Goal: the pressure at which the lattice parameter c of HfTiO4 (P-4m2) reaches 4.9777 Å, within 0.0070 Å. Calculations with PBEsol in Quantum ESPRESSO answer this. Calculations can be run at 0, 3, 6, 9 and 12 GPa and at no other settings.

The first run, at 0 GPa, gives 5.1238 Å. So far the result is too high, and pressure usually shortens the lattice parameters. The search therefore moves to 3 GPa, giving 5.0814 Å. By a straight line through the last two points, the target lies near 10.3 GPa. At 9 GPa, the closest available, the result is 5.0115 Å. The last two runs, joined by a straight line, point to about 11.9 GPa. The nearest setting available is 12 GPa, which gives 4.9820 Å. This is close enough to the target, and the search ends after four runs.